### Search over biaxial strain in the (001) plane for a chosen density of Cu10Hg2Sb4S13 (I-42m)

This search determined the biaxial strain in the (001) plane at which the density of Cu10Hg2Sb4S13 (I-42m) equalled 5.672 g/cm³ within 0.008 g/cm³, using PBEsol in GPAW. Only the settings -2, -1, 0, +1 and +2 % were open to calculation.

The first run, at 0 %, gave 5.718 g/cm³. The result up to this point was too high. Because stretching a crystal usually lowers its density, the setting was changed to +2 %. This gave 5.637 g/cm³. A linear estimate from the last two runs gave about +1.1 %, and the calculation was therefore made at +1 %, the nearest setting, yielding 5.677 g/cm³. The target of 5.672 g/cm³ was thereby met within the tolerance, and the search ended after three runs.